Out of 14 crystals that contain sodium, the goal is one with a band gap of 1.4 eV, within 0.2 eV. Candidates are calculated one after another with PBE in FLEUR MaX-R8.1.

The mean atomic mass is already known for every candidate, as listed below.

| candidate | structure | mean atomic mass (u) |
|---|---|---|
| NaCl | NiAs type | 29.2 |
| Na2S | antifluorite | 26.0 |
| Na2TiCl6 | Fm-3m | 34.1 |
| NaLiSc2Te4 | P4/mmm | 78.8 |
| NaS | CsCl type | 27.5 |
| NaScF4 | R-3m | 24.0 |
| Na2HCl | R-3m | 20.6 |
| NaSbSeS | R3m | 63.9 |
| NaTaO3 | cubic perovskite | 50.4 |
| NaCl | P6_3/mmc | 29.2 |
| Na3ClO | Pm-3m | 24.1 |
| KNaAu2 | P4/mmm | 114.0 |
| NaBeAs | P6_3/mmc | 35.6 |
| Na2Pt | P6_3/mmc | 80.4 |

What helps in picking candidates is that, for crystals that contain sodium, earlier results mostly pair a higher mean atomic mass with a smaller band gap. For Na2S, the first one tried, the band gap is 2.5 eV. To bring the value down, the next candidate needs a higher mean atomic mass. That is NaBeAs, with 35.6 u, which gives 1.3 eV. So this crystal is the one, found after two runs.